The Debye temperature is to be 423.8 K, within 20.0 K, for one of 11 crystals that contain scandium. Candidates are calculated singly with PET-MAD-S 1.6, using UPET 0.3.1. The mean atomic mass, already known for each candidate, is listed below.

```
candidate             mean atomic mass (u)
YSc2In3N6 (P3m1)                        51
ScTiIr4 (F-43m)                        144
Y2Sc4AlGaN8 (P1)                        35
NaScAg2P2 (P-62m)                       58
ScInN2 (Pna2_1)                         47
ScAgS2 (I-42d)                          54
Sc2Al3GaIn2N8 (C2/m)                    36
ScVMo2 (P2/m)                           72
ScPd3 (Cu3Au type)                      91
Y3ScGaInN6 (Cm)                         48
YScAlInN4 (Pm)                          41
```

Earlier results suggest that, for crystals that contain scandium, a higher mean atomic mass usually comes with a lower Debye temperature, so we choose accordingly.

1. Starting with ScAgS2, the calculated Debye temperature is 165.0 K.
2. Since the value falls short of the target, we choose a lower mean atomic mass: Y2Sc4AlGaN8 (35 u), which gives 708.1 K.
3. Linearly, the target corresponds to a mean atomic mass of about 45 u. Among the remaining crystals, ScInN2, with 47 u, is nearest. It gives 411.3 K.

This crystal therefore meets the requirement, which ends the search.